## Selecting from crystals that contain chromium by density

Among 13 crystals that contain chromium, we seek one with a density of 3.539 g/cm³ ± 0.300 g/cm³, computing candidates in turn with PET-OMat-S using UPET 0.3.1. Known values of mean atomic mass for all candidates are given below.

```
candidate           mean atomic mass (u)
V2CrRh5 (Imm2)                        84
TaCrAl10 (P312)                       42
NaCrMoS4 (P2/m)                       43
TiTa2CrN4 (P3m1)                      65
VCr3Te6 (R-3)                         97
Cr4AlPbC2 (P-6m2)                     58
Cr5NiTe6 (P-3m1)                      90
NaCrSeS (R3m)                         47
NbCr2WN2 (P4/nmm)                     68
Zr2Nb2CrC5 (R-3m)                     48
Na2CrNiF7 (Imma)                      26
ScCr2CuS4 (P4/mmm)                    43
CrPdO2 (R-3m)                         48
```

Earlier results for crystals that contain chromium show that a higher mean atomic mass mostly goes with a higher density, which guides the choice.

We start with VCr3Te6, whose density comes out as 6.501 g/cm³. The value is too high. NbCr2WN2, with a lower mean atomic mass (68 u), gives 10.245 g/cm³. Contrary to the rule of thumb, NbCr2WN2 moved the result away from the target. The mean atomic mass alone does not decide, and the search goes on. To lower the result, the next candidate has a lower mean atomic mass: Na2CrNiF7 at 26 u, yielding 3.375 g/cm³. This is the crystal sought, found after three runs.